Point defects in crystals that contain selenium screened for change in volume per atom

Which of 9 point defects in crystals that contain selenium has a change in volume per atom of -3.9 %, within 0.3 %? The change in volume per atom is calculated with LDA in VASP, one candidate at a time.

Earlier calculations give the distance to the site's neighbours of each candidate, listed below.

```
candidate    crystal structure                      defect  mean distance to neighbours (Å)
Sc2ZrAs2Se2               Pmmm   P-doped, cell of 28 atoms                           2.5869
Pt2Se3S                   P3m1                    16.7% Sb                           2.5980
Cd3Te2Se                  P31m                      25% As                           2.5528
Cd4Te2SeS                 Pmm2                      25% Ag                           2.6142
MgZnSe2                    R3m  Bi-doped, cell of 28 atoms                           2.7114
ZnCd3Te2Se2               Cmm2                      25% As                           2.5158
Zn4CdSe2S3                 R3m  Br-doped, cell of 30 atoms                           2.6071
Hg4TeSe2S                 Amm2                    12.5% Cu                           2.4165
Cd8Te5Se3                   Pm                    6.25% In                           2.7500
```

Within point defects in crystals that contain selenium, earlier results link a larger distance to the site's neighbours to a larger change in volume per atom in most cases. Candidates are chosen with this in mind. For Br-doped Zn4CdSe2S3, the first candidate, the change in volume per atom comes out at 2.3 %. To bring the value down, Hg4TeSe2S with 12.5% Cu is chosen for its smaller distance to the site's neighbours of 2.4165 Å. It yields -4.9 %. To bring the value up, Cd3Te2Se with 25% As is chosen for its larger distance to the site's neighbours of 2.5528 Å. It yields -4.1 %. This crystal fits the requirement within the tolerance, which completes the search after three runs.